**A target longitudinal speed of sound among crystals that contain magnesium**

One of 9 crystals that contain magnesium is to be found whose longitudinal speed of sound is 4.43 km/s, to within 0.08 km/s. PET-OMAD-S calculations in UPET treat one candidate at a time. The mean atomic mass of each candidate is already known:

| candidate | mean atomic mass (u) |
|---|---|
| MgCd2S3 (Imm2) | 57.55 |
| Sr3MgSe4 (Pm-3m) | 75.38 |
| MgZn2Cu (P4/mmm) | 54.65 |
| MgAgN (Pnma) | 48.73 |
| Na8Mg3InPb4 (P-6m2) | 75.03 |
| MgZnSn (half-Heusler) | 69.46 |
| Y3Mg2In (P-3m1) | 71.69 |
| MgCdTe2 (P-4m2) | 97.98 |
| MgBe7 (P-6m2) | 10.92 |

For crystals that contain magnesium, a higher mean atomic mass has mostly gone with a lower longitudinal speed of sound in earlier results, and the choice follows this. The first candidate is Na8Mg3InPb4. Its longitudinal speed of sound comes out as 2.96 km/s. The value falls short of the target, so the choice moves to a lower mean atomic mass. MgCd2S3 (57.55 u) gives 4.49 km/s. With this result the target 4.43 km/s is met, and this crystal is the answer.